Matching a target formation energy within a set of crystals of space group P6/mmm that contain gallium

We want to find, among 16 crystals of space group P6/mmm that contain gallium, one with a formation energy of −0.104 eV/atom (within 0.020 eV/atom). Each candidate is calculated in turn using PBE in VASP 6.6.1. As a guide, the mean atomic mass of all candidates is listed here.

| candidate | mean atomic mass (u) |
|---|---|
| HoGa2Co3 | 80.2 |
| TmAlGa2Ni2 | 75.5 |
| MgGa6Co6 | 61.2 |
| CaCr2Ga9 | 64.3 |
| TbGa2Co3 | 79.2 |
| CaGa9Ni2 | 65.4 |
| LaYGa4Rh6 | 93.7 |
| ErGa2Co3 | 80.6 |
| SmGa2Co3 | 77.8 |
| NdGa2Co3 | 76.7 |
| SrGa9Ni2 | 69.4 |
| YGa3Ni2 | 69.2 |
| LuAlGa2Fe2 | 75.5 |
| BaGa9Ni2 | 73.5 |
| ZrMn6Ga2Sn4 | 79.6 |
| YGa5 | 72.9 |

For crystals of space group P6/mmm that contain gallium, earlier results show that those with a higher mean atomic mass mostly have a lower formation energy. That helps decide which candidate to try next. The first candidate, SmGa2Co3, gives −0.345 eV/atom. This is too low. Going to a lower mean atomic mass leads to CaCr2Ga9, at 64.3 u, which gives −0.117 eV/atom. With this result the crystal counts as a match for −0.104 eV/atom, and no further candidates need to be checked.